# Finding a crystal with a given ionisation energy among films that contain selenium

Among 12 films that contain selenium, the task is to identify a crystal whose ionisation energy equals 5.912 eV within 0.070 eV. Each candidate in turn is calculated with r2SCAN in VASP. The mean nearest-neighbour distance of each candidate, known from earlier calculations, is listed in the table below.

| candidate | crystal structure | film | mean nearest-neighbour distance (Å) |
|---|---|---|---|
| BaSe(110) | rock salt | 13.9 Å | 3.21 |
| SnSe(001) | rock salt | 6.0 Å | 2.69 |
| Sn2Pb3Se4S(11-20) | R3m | 8.5 Å | 2.77 |
| Pb2SeS(100) | Pmn2_1 | 4.3 Å | 2.77 |
| Zn5Te4Se(11-20) | R3m | 8.5 Å | 2.54 |
| MgBeSe2(11-20) | P3m1 | 7.8 Å | 2.27 |
| CdSe(110) | zinc blende | 10.8 Å | 2.62 |
| Mg3Se2S(10-10) | P-3m1 | 13.1 Å | 2.53 |
| Cd5Se2S3(010) | Cm | 8.4 Å | 2.52 |
| Cd2SeS(10-10) | P6_3mc | 3.7 Å | 2.49 |
| MnSeO3(100) | Pnma | 12.0 Å | 1.81 |
| ZnSe(10-10) | P6_3mc | 10.4 Å | 2.39 |

Earlier results for films that contain selenium indicate that a larger mean nearest-neighbour distance mostly goes together with a lower ionisation energy. The choice of candidates was based on this. For Cd5Se2S3(010), the first candidate, the ionisation energy is 6.142 eV. This is too high, so a crystal with a larger mean nearest-neighbour distance is tried next: CdSe(110), whose mean nearest-neighbour distance is 2.62 Å. It gives 5.947 eV. Since this lies within the tolerance, the crystal in question is the one sought, and the search stops after two runs.